# Screening crystals of space group Imm2 for a target minimum direct gap

Goal: among 8 crystals of space group Imm2, find one with a minimum direct gap of 1.58 eV within 0.02 eV. Each candidate is calculated in turn with rev-vdW-DF2 using VASP.

The mean nearest-neighbour distance of each candidate is known from earlier calculations, as listed below.

```json
[
  {"candidate": "WMo3Se2S6", "mean nearest-neighbour distance (Å)": 2.431},
  {"candidate": "W3MoS8", "mean nearest-neighbour distance (Å)": 2.414},
  {"candidate": "AgNO2", "mean nearest-neighbour distance (Å)": 1.505},
  {"candidate": "Mo2Te3Se", "mean nearest-neighbour distance (Å)": 2.669},
  {"candidate": "W2SeS3", "mean nearest-neighbour distance (Å)": 2.437},
  {"candidate": "Mo2Se3S", "mean nearest-neighbour distance (Å)": 2.495},
  {"candidate": "VReMo2S8", "mean nearest-neighbour distance (Å)": 2.380},
  {"candidate": "WMo3Se8", "mean nearest-neighbour distance (Å)": 2.541}
]
```

Among crystals of space group Imm2, earlier results show that a larger mean nearest-neighbour distance mostly goes with a smaller minimum direct gap, and the choice follows this.

For WMo3Se8, the first candidate, the minimum direct gap is 1.17 eV. With the value too low, AgNO2 is tried next for its smaller mean nearest-neighbour distance of 1.505 Å. Result: 1.58 eV. With a result matching 1.58 eV, this crystal is the one looked for. It took two runs.